# Selection of crystals of two elements by density

This entry searches 10 crystals of two elements for a density of 5.4 g/cm³, within 0.5 g/cm³. Each candidate is calculated in turn with PBEsol in SIESTA. Each candidate is listed below with its mean atomic mass, which is already known.

```
candidate,structure,mean atomic mass (u)
SiC,WC type,20
ZrO2,P4_2/mnm,41
VFe,CsCl type,53
AuPt,P4/mmm,196
CuPt,WC type,129
VMn,CsCl type,53
RuS2,rutile,55
W4Mo,R-3m,166
Ti3Co4,I4/mmm,54
FeCo3,Cu3Au type,58
```

The choice is guided by earlier results for crystals of two elements. In these, a higher mean atomic mass mostly comes with a higher density.

The first run is for VFe. Its density is 7.7 g/cm³.

Above the target. The search turns to SiC, whose mean atomic mass is 20 u, a lower value. Its result is 3.7 g/cm³.

The last two points, joined by a straight line, reach the target near a mean atomic mass of 34 u. ZrO2 is the nearest candidate left (41 u). It gives 5.4 g/cm³.

This crystal is the one sought. The search ends.